**On the choice of biaxial strain in the (0001) plane for a specified minimum direct gap in TiSi2C3 (P3m1)**

This section determines, by calculation with PBEsol in GPAW, the biaxial strain in the (0001) plane that gives TiSi2C3 (P3m1) a minimum direct gap of 1.12 eV to within 0.01 eV. At settings other than -2.25, -1.5, -0.75 and 0 %, no runs could be done.

The calculation at -2.25 % serves as a starting point and gives 1.03 eV. The first run was made at one end of the available range of settings, and its value was too low. Only settings on one side therefore remain, and the next run, at -0.75 %, gives 1.12 eV. The result therefore agrees with the target of 1.12 eV within the tolerance, and no further run is needed.